## Which of the crystals of two elements has the wanted effective electron mass

Here is a search problem. Which of these 13 crystals of two elements has an effective electron mass of 1.1 mₑ to within 0.1 mₑ? We answer it with GPAW at the GLLB-SC level, one candidate after another. Before these calculations, the crystal structures had been relaxed with PBEsol. Here is the minimum direct gap of each candidate, taken from earlier calculations.

| candidate | minimum direct gap (eV) |
|---|---|
| LiI (rock salt) | 7.327 |
| CO2 (C2/c) | 10.869 |
| CO2 (Ima2) | 10.933 |
| SiO2 (I-42d) | 10.199 |
| SiO2 (C2) | 10.295 |
| BaSe (rock salt) | 4.128 |
| Li2Te (antifluorite) | 5.221 |
| Li2Se (antifluorite) | 5.863 |
| HfC (zinc blende) | 1.138 |
| InI (Cmcm) | 1.682 |
| ZnTe (P6_3mc) | 2.115 |
| Na2Te (antifluorite) | 4.549 |
| CaBr2 (Pnnm) | 8.240 |

This trend holds for crystals of two elements in earlier results: a larger minimum direct gap mostly comes with a larger effective electron mass. It helps us decide which candidate to try.

We start with Na2Te, which gives 0.3 mₑ.

Since the result is too low, CO2 (Ima2) comes next. Its minimum direct gap of 10.933 eV is larger. The calculation gives 1.2 mₑ.

That matches the target of 1.1 mₑ, so the search ends with this crystal.